The question is which of 8 crystals of two elements has a band gap of 3.1 eV, within 0.1 eV. The band gap is calculated one candidate at a time with HSE06 in ABINIT. Below, the candidates are listed with their known mean atomic mass.

| candidate | structure | mean atomic mass (u) |
|---|---|---|
| KCl | rock salt | 37 |
| AlN | zinc blende | 20 |
| BeS | zinc blende | 21 |
| BAs | zinc blende | 43 |
| TlI | CsCl type | 166 |
| SnS2 | CdI2 type | 61 |
| NaI | rock salt | 75 |
| TlCl | CsCl type | 120 |

Earlier results for crystals of two elements show that those with a higher mean atomic mass mostly have a smaller band gap. This trend guides the choice of candidates.

The first candidate is KCl. Its band gap comes out as 6.5 eV.

The result exceeds the target. So we choose TlI, whose mean atomic mass is higher at 166 u. Its result is 2.1 eV.

The target is estimated at a mean atomic mass of about 137 u by a straight line through the last two points, and TlCl, with 120 u, is the closest remaining choice. It gives 2.7 eV.

A straight line through the last two results puts the target at a mean atomic mass of about 89 u. Of the crystals left, NaI comes nearest with 75 u, and it gives 4.5 eV.

After four runs, the screening stops without a suitable crystal. The wanted mean atomic mass should lie between 75 u and 120 u, given the results and the rule that guided the search. No candidate left to try falls inside this window. The nearest value came from TlCl, with 2.7 eV.